# Search over biaxial strain in the (001) plane for a target volume per atom in W3Mo (Fm-3m)

We have been determining, by calculation with PBEsol in VASP 6.6.1, which biaxial strain in the (001) plane gives W3Mo (Fm-3m) a volume per atom of 16.00 Å³ to within 0.04 Å³. Our runs are restricted to -2, -1, 0, +1 and +2 %, which means any answer must come from among these points.

A first run at 0 % yielded 15.62 Å³.

The value obtained so far was too low, and since stretching a crystal usually gives it more volume, the search moved to +1 %, which gave 15.81 Å³.

Drawing a straight line through the two most recent results puts the target near +2.0 %. We therefore chose +2 %, which is as close as the settings allow, and found 16.01 Å³.

That is close enough to the target of 16.00 Å³, and no further runs were needed.